Determination of the pressure at which Ba2ZrSnO6 (Fm-3m) attains a target lattice parameter a

The question addressed here was at which pressure the lattice parameter a of Ba2ZrSnO6 (Fm-3m) would equal 8.3201 Å to within 0.0050 Å. It was answered with r2SCAN calculations in the unnamed code. The grid of settings comprised 0, 1.5, 3 and 4.5 GPa only.

The first run, at 1.5 GPa, gave 8.3064 Å.

Because pressure usually shortens the lattice parameters, and the result up to that point was too low, 0 GPa was chosen next. It gave 8.3314 Å.

The search ended without a suitable setting. The results for the neighbouring settings 0 GPa and 1.5 GPa bracketed the target of 8.3201 Å, yet both lay outside the tolerance. Of the two, 0 GPa came closest, giving 8.3314 Å, and a straight line between them reached the target at roughly 0.7 GPa.